# Finding a crystal with a given volume per atom among crystals that contain indium

In this example we search 12 crystals that contain indium for a volume per atom of 15.799 Å³, allowing 0.600 Å³, and we calculate the volume per atom of one candidate at a time with PBE in SIESTA. To steer the search we use the mean atomic mass, which is already known for every candidate, as shown in the table below.

```
candidate           mean atomic mass (u)
AlIn (R-3m)                        70.90
AlIn5SbAs3N2 (P1)                  81.30
In3Sn2 (C2/m)                     116.38
In6IrSi2O8 (Fm-3m)                 62.66
AlIn2As3 (P3m1)                    80.23
In4SbAs2P (Cm)                     95.23
In3Au4Sn (Pmm2)                   156.38
ZnIn2Se4 (I-4)                     87.27
GaInN2 (P-6m2)                     53.14
AlGaIn2O6 (P-6m2)                  42.23
InNi2Ge (Heusler)                  76.21
YInSiGeO7 (P1)                     37.86
```

Among crystals that contain indium, a higher mean atomic mass has mostly gone together with a larger volume per atom in earlier results. We use this trend to decide which candidate to try next. The search opens with GaInN2, whose calculated volume per atom is 13.885 Å³. As the last result is too low, we pick AlIn, whose mean atomic mass of 70.90 u is higher, and find 22.356 Å³. A linear estimate from the last two results places the target near a mean atomic mass of 57.15 u. Among those left, In6IrSi2O8 comes closest with 62.66 u, and the calculation gives 15.731 Å³. This crystal thus meets the target of 15.799 Å³ within the tolerance, and the search is complete after three runs.